We calculate the refractive index at 193 nm of 10 crystals that contain tellurium one by one with r2SCAN in VASP 6.6.1 until one reaches 2.408 within 0.050.

The table shows the band gap of every candidate, taken from earlier calculations.

| candidate | band gap (eV) |
|---|---|
| Ag4TeS5 (I4/m) | 0.00 |
| Al2TeS2 (I4_1md) | 3.10 |
| AlCuTe2 (R3m) | 0.00 |
| ZnCuTe2 (P3m1) | 0.00 |
| LaTeO (Cmce) | 0.00 |
| InTe (I4/mcm) | 0.19 |
| Al3GaTe2Se2S2 (P1) | 2.20 |
| Zn3Be2TeS4 (R3m) | 1.89 |
| Ga2TeSeS (Cc) | 2.24 |
| Ag4TeSe5 (I4/m) | 0.00 |

Earlier results for crystals that contain tellurium show that those with a larger band gap mostly have a higher refractive index at 193 nm, and this guides the choice. The first candidate is Al3GaTe2Se2S2, and its refractive index at 193 nm comes out at 2.144. The result is too low, so we move to a crystal with a larger band gap: Al2TeS2, with 3.10 eV. It gives 2.406. This crystal meets the criterion, and the search closes.